The question was which of 10 crystals of space group Cmcm had a shear modulus of 20.29 GPa, within 3.00 GPa. It was answered by r2SCAN calculations in the unnamed plane-wave code, one candidate after another.

The table below lists the mean nearest-neighbour distance of the candidates, taken from earlier calculations.

```
candidate  mean nearest-neighbour distance (Å)
NiB                                     1.9337
ThRh                                    2.8633
WO3                                     1.7969
ZnGe2O5                                 1.8558
TiAl2O5                                 1.8491
Li2In                                   2.8187
ThGa                                    2.8754
ThAu                                    3.0186
ZrAl2O5                                 1.8826
NaMgF3                                  2.0430
```

Among crystals of space group Cmcm, a larger mean nearest-neighbour distance mostly went with a lower shear modulus in earlier results, and the search made use of this.

1. The first calculation, for WO3, gave a shear modulus of 69.17 GPa.
2. Being too high, this pointed to a crystal with a larger mean nearest-neighbour distance. The choice was Li2In, with 2.8187 Å, and it gave 21.35 GPa.

This crystal satisfied the target within the tolerance, and no further candidates were checked.